For Ga2Ge2Te5 (P-3m1), the biaxial strain in the (0001) plane is varied until the calculated mean nearest-neighbour distance equals 2.8318 Å within 0.0010 Å. All runs use rev-vdW-DF2 in VASP. Calculations are available only at the settings -1, -0.5, 0, +0.5 and +1 %.

A first calculation at −0.5 % gives a value of 2.8373 Å. At this stage the value was too high. It is known that stretching a crystal usually moves its atoms apart. The search therefore turned to −1 %, and the result was 2.8317 Å. The result falls within the tolerance, which ends the search after two runs. Between the runs, an interpolated estimate gives about −0.991 % as the setting for exactly 2.8318 Å.